At which biaxial strain in the (001) plane does the minimum optical phonon frequency of Cu2O (Pn-3m) reach 63.3 cm⁻¹, within 0.5 cm⁻¹? Calculations with PBE in Quantum ESPRESSO answer this. Each candidate setting must come from this list: 0, +1.5, +3 and +4.5 %.

A first calculation at 0 % yields 70.2 cm⁻¹. The search starts at an extreme setting, and the value there is too high. That leaves only one direction to go. Setting +3 % comes next and yields 63.5 cm⁻¹. The value falls inside the tolerance around the target, which ends the search after two runs.